At which biaxial strain in the (0001) plane does the band gap of Ga3In9TeSe6S5 (P31m) reach 0.75 eV, within 0.03 eV? This section answers the question with PBE+D3(BJ) calculations in VASP. Calculations are available at -3, -2, -1 and 0 % and at no other settings.

The search begins with a run at 0 %, which gives 0.58 eV.

The first run used a setting at one end of the range, and its value came out too low. Only settings on one side remain, so the next run uses -1 %. It gives 0.77 eV. This meets the tolerance, and the search finishes.